For Pd2Si (P-62m), the strain along [1-100] under uniaxial stress is sought at which the uniaxial stress comes to 2.222 GPa, with a tolerance of 0.200 GPa. Each run uses r2SCAN as implemented in VASP 6.6.1. The available runs are restricted to the settings -2.4, -1.2, +1.2 and +2.4 %.

The initial run is made at +1.2 % and gives 1.133 GPa. It is known that more stretching needs more tensile stress. With the present value too low, the appropriate next setting is +2.4 %, and it gives 2.330 GPa. The value is within the tolerance of the target, so the search stops here, after two runs in total.